Worked example: tuning the mean nearest-neighbour distance of Al2O3 (R-3c) through the pressure

Using UPET and PET-OMat-S, we search for the pressure at which Al2O3 (R-3c) reaches a mean nearest-neighbour distance of 1.8710 Å within 0.0008 Å. Calculations are available only at the following settings: 0, 1.5, 3 and 6 GPa.

The first run, at 0 GPa, gives 1.8735 Å.

Physics tells us that pressure usually brings the atoms closer together. With the current value too high, the search moves to 3 GPa, which gives 1.8655 Å.

Drawing a straight line through the last two points gives an estimate of about 0.9 GPa. We run the nearest setting, 1.5 GPa, and get 1.8694 Å.

Since 0 GPa and 1.5 GPa are neighbours and their results straddle 1.8710 Å without either falling within the tolerance, no available setting fits. The best we can do is 1.5 GPa, at 1.8694 Å. Drawing a straight line between the two results, the target is reached at about 0.9 GPa.